## Search for a target density among crystals that contain titanium

The aim is to find, among 8 crystals that contain titanium, one with a density of 8.08 g/cm³ to within 0.10 g/cm³. Candidates are calculated one after another using SCAN in VASP. The mean atomic mass is already known for every candidate and is listed below.

| candidate | mean atomic mass (u) |
|---|---|
| Ti4NiPt3Ge4 (R3m) | 94 |
| BaSrTi2O6 (Pmm2) | 42 |
| Ca2TiSnO6 (P4/mmm) | 34 |
| HfTiPb2O6 (P4mm) | 74 |
| TiGa3 (Cu3Au type) | 64 |
| TiWSi2 (P-6m2) | 72 |
| TiAl5Ir (P4/mmm) | 54 |
| BaSrHfTiO6 (F-43m) | 55 |

Earlier results for crystals that contain titanium show that those with a higher mean atomic mass mostly have a higher density, and this guides the choice.

As a starting point, TiGa3 is calculated, giving a density of 6.99 g/cm³.

Since the result falls short of the target, the next candidate is TiWSi2, with a higher mean atomic mass of 72 u. Its result is 8.15 g/cm³.

In total two runs were needed to find the crystal that was looked for.